## Search over biaxial strain in the (001) plane for a target volume per atom in BaSrHf2O6 (P4/mmm)

The task is to find the biaxial strain in the (001) plane at which the volume per atom of BaSrHf2O6 (P4/mmm) reaches 14.358 Å³, within 0.030 Å³, using vdW-DF-cx calculations in SIESTA. The available settings were limited to -0.8, 0, +0.8 and +1.6 %.

Starting at 0 %, the calculation gives 14.195 Å³. With the value too low, the choice of the next setting follows from the fact that stretching a crystal usually gives it more volume. It is +0.8 %, with a result of 14.374 Å³. That result lies close enough to 14.358 Å³, so no further run is needed. Exactly 14.358 Å³ would, by interpolation between the runs, correspond to about +0.728 %.